At what pressure does the density of KNaTa2S6 (P4/mmm) reach 4.70 g/cm³, to within 0.02 g/cm³? This question is addressed here by calculations with PET-OMat-S in UPET 0.3.1. The set of settings at which calculations were possible is limited to 0, 2, 4 and 8 GPa.

A first run is made at 0 GPa, giving 4.49 g/cm³.

Given that the present result is too low, and given that pressure raises the density, the appropriate next setting is 4 GPa. It gives 4.69 g/cm³. The result is therefore within the tolerance, and the search concludes.